A step-by-step screen of films with (100) faces for a wanted ionisation energy

In this example we have 11 films with (100) faces and want to find one whose ionisation energy is 7.14 eV, within 0.10 eV. The ionisation energy is calculated for one candidate at a time, using LDA in Quantum ESPRESSO. For these calculations we started from crystal structures that had been relaxed with PBEsol.

The table below lists the band gap of all candidates, taken from calculations done earlier.

```
candidate      crystal structure                     film  band gap (eV)
Zr3S2O4(100)                   –    8 Å, S at the surface           1.25
GeTe(100)                      –  12 Å, Ge at the surface           0.44
Zr3Se2O4(100)                  –   8 Å, Se at the surface           1.77
SiO2(100)                 rutile                   10.5 Å           4.53
HfO2(100)                 rutile                    9.6 Å           4.16
Hf5S2O8(100)                   –   12 Å, S at the surface           1.38
K2HgO2(100)               I4/mmm                    7.8 Å           1.43
Al2O3(100)                  C2/m                   22.9 Å           4.31
Si5Ge(100)                  Imm2          7.8 Å, H-capped           1.09
Nb2O5(100)                  C2/m                   19.3 Å           1.27
GaInO3(100)                 C2/m                   12.7 Å           1.76
```

For films with (100) faces, earlier results suggest that a larger band gap usually goes together with a higher ionisation energy. This gives us a useful hint about which candidate to try next.

Our first choice is Nb2O5(100). Its ionisation energy turns out to be 6.12 eV. That falls short of the target, so we move to a larger band gap and calculate Zr3Se2O4(100) (1.77 eV). The result is 6.62 eV. To bring the value up toward the target, we pick a crystal with a larger band gap, namely Al2O3(100) with 4.31 eV. It yields 7.11 eV. So this is the crystal we were looking for, with a result close enough to 7.14 eV. The search took three runs.